We look for a crystal among 9 crystals of space group I-4 with an effective electron mass of 0.42 mₑ. A result within 0.03 mₑ counts. Each candidate is calculated on its own with LDA in SIESTA.

The following table gives the band gap of every candidate, taken from earlier calculations.

```
candidate  band gap (eV)
Cd5Te4Se            0.63
ZrHfSn2O8           3.02
BaCdW2O8            2.66
CuAu2PS4            0.51
Zn4SiGeO8           2.59
In2CdTe4            0.70
Zn2SiSnP4           1.03
ZrHfGe2O8           3.90
SrMo2PbO8           2.62
```

For crystals of space group I-4, earlier results show that the band gap and the effective electron mass mostly rise together. So a larger band gap points to a larger effective electron mass. I chose candidates with this in mind. Our first candidate is In2CdTe4, with a calculated effective electron mass of 0.07 mₑ. That value is too low. We move to a larger band gap and take Zn2SiSnP4, whose band gap is 1.03 eV. The result is 0.36 mₑ. The result is below the target. The next candidate should have a larger band gap. We choose Zn4SiGeO8, at 2.59 eV. It gives 0.30 mₑ. With Zn4SiGeO8, we got further from the target. This does not fit the rule of thumb. The band gap is only part of the story. The search continues. Since the result is too low, we look for a larger band gap. ZrHfSn2O8 has 3.02 eV. Its result is 0.43 mₑ. That matches the target of 0.42 mₑ within the tolerance. The search ends with this crystal.